This search targets an in-plane stress of 0.612 GPa (within 0.100 GPa) for Cd5Te4Se (R3m) by varying the biaxial strain in the (0001) plane. All runs use bond-order in LAMMPS. Calculations were feasible at -1.6, -0.8, +0.8 and +1.6 % and at no other setting.

At +1.6 %, the first calculation yields 1.155 GPa.

At this point my result was too high. It is known that more stretching needs more tensile stress, so the next setting I chose was -0.8 %, and it yielded -0.586 GPa.

The last two runs, joined by a straight line, put the target at roughly +0.85 %. At +0.8 %, the nearest available setting, I find 0.592 GPa.

This matches the target of 0.612 GPa within the tolerance, so I stopped the search after three runs.

For completeness, I list every run in the sequence in which it was carried out.

| strain (%) | in-plane stress (GPa) |
|---|---|
| 1.6 | 1.155 |
| -0.8 | -0.586 |
| 0.8 | 0.592 |